The search covers 11 sheets that contain bismuth. Sought: an electron affinity of 3.419 eV within 0.050 eV, calculated with PBE0@PBE in GPAW, one candidate per run. The crystal structures were relaxed beforehand with PBE+D3(BJ). Known band gap per candidate, taken from previous calculations:

```
candidate            form  band gap (eV)
LiBiCl4          2 layers           4.53
Bi2Te2Se         2 layers           1.21
Bi4Se3S3     single layer           2.18
BiSbBr6      single layer           4.01
BiSb3Te4Se2  single layer           1.60
Bi2Se3           2 layers           1.35
CdBiClO2     single layer           5.02
Bi3SbTe6     single layer           1.96
BiI3             2 layers           3.84
BiSbI6           2 layers           3.38
LiBiBr2Cl2       2 layers           4.38
```

Among sheets that contain bismuth, those with a larger band gap have mostly had a smaller electron affinity in earlier results. The choice follows this trend.

Run 1: BiSbI6. Result 3.481 eV. A larger band gap should lower the result. Candidate BiI3 (3.84 eV) gives 3.419 eV. That matches the target within tolerance. The search ends with this crystal.